Uniaxial stress of Pd3P2S8 (P-3m1) as a function of strain along [1-100] under uniaxial stress

Calculations with PET-MAD-S 1.6+D3(BJ) in UPET were used to find the strain along [1-100] under uniaxial stress that brings the uniaxial stress of Pd3P2S8 (P-3m1) to -0.3 GPa within 0.1 GPa. Calculations are available only at -3, -1.5, +1.5 and +3 %.

The first run, at +1.5 %, gives 0.3 GPa.

The result is too high. The side of the next step is fixed by the fact that more stretching needs more tensile stress, and the run at -1.5 % gave -0.3 GPa.

With this result inside the tolerance, the search is complete. It required two runs.